Which of 13 crystals that contain silicon has a transverse speed of sound of 4.0 km/s, within 0.1 km/s? Each candidate is calculated in turn. The calculations use PBEsol in the unnamed code.

The mean atomic mass needs no calculation here. The known values are listed below.

```
candidate	structure	mean atomic mass (u)
MnFePdSi	F-43m	61.32
ZrPdSi	P-62m	75.24
Si4Sn	C2/m	46.21
Si7Ge5	P3m1	46.65
TiSiO4	I-4m2	23.32
Nb2SiC	P-6m2	56.48
Zr2Mo2SiC3	P6_3mc	54.81
NbSi3N4	Pm-3m	29.15
SiC	NiAs type	20.05
Ir3Si2	P-3m1	126.57
Mg4SiGeO8	F-43m	23.28
ZrTaSi	Ima2	100.09
TiSiGeSnO8	P1	32.94
```

Among crystals that contain silicon, a higher mean atomic mass mostly goes with a lower transverse speed of sound. Earlier results show this. The choice of candidate follows from it.

First candidate: Nb2SiC. The calculation gives 3.4 km/s.

The result is below the target. So a crystal with a lower mean atomic mass comes next: Si4Sn, at 46.21 u. It yields 3.8 km/s.

This lies below the target. The search moves to a lower mean atomic mass. The candidate is TiSiGeSnO8 (32.94 u), and it gives 2.1 km/s.

With TiSiGeSnO8, the result drifted away from the target. So the mean atomic mass is only a rough guide. The search goes on. Since the result is below the target, we pick a crystal with a lower mean atomic mass, namely SiC (20.05 u). It gives 6.7 km/s.

Linear estimate: the target lies at a mean atomic mass of about 27.62 u. Among those left, NbSi3N4 is closest, with 29.15 u. It gives 3.9 km/s.

That is the crystal looked for. No further candidates are needed.